# Search for the strain along [11-20] under uniaxial stress that gives Cd3HgS4 (P3m1) a target transverse strain

The question is at which strain along [11-20] under uniaxial stress the transverse strain of Cd3HgS4 (P3m1) reaches -0.90 %, within 0.08 %. Calculations with MACE-MPA-0+D3(BJ) in MACE answer it. Only the settings -2, -1, +1 and +2 % are available for runs.

Run 1: +1 %. Result: -0.42 %.

The last result was too high. It follows from physics that a crystal that is stretched in one direction usually shrinks across it. The search accordingly proceeds to +2 %. The run gives -0.86 %.

The target of -0.90 % is met within the tolerance. The search stops here.